Calculations with PBE in VASP are used to find the biaxial strain in the (0001) plane at which Al4GaAs4P (R3m) has a mean nearest-neighbour distance of 2.462 Å, to within 0.001 Å. Calculations are available for -2, -1, 0, +1 and +2 % only.

A first run at −1 % gives 2.439 Å. The result is too low, and stretching a crystal usually moves its atoms apart. The next setting is therefore 0 %, for which 2.451 Å is obtained. The target is estimated at about +0.9 % by a straight line through the last two points. A run at +1 %, the nearest available setting, gives 2.462 Å. The target of 2.462 Å is met within the tolerance, and the search is stopped.